**Tuning the lattice parameter a of BeTe (zinc blende) by pressure**

The aim is to find the pressure that gives BeTe (zinc blende) a lattice parameter a of 5.503 Å, to within 0.008 Å. Runs with PET-OMAD-S in UPET 0.3.1 settle the question. Runs are available only at the following settings: 0, 2, 4 and 6 GPa.

The first run, at 0 GPa, gives 5.615 Å. The value so far is too high. Since pressure usually shortens the lattice parameters, the next setting to try is 2 GPa, and it gives 5.555 Å. A linear estimate based on the last two runs suggests 3.7 GPa. Since 4 GPa is the nearest setting available, that is where the next run goes. It gives 5.503 Å. That falls within the tolerance, which completes the search in three runs.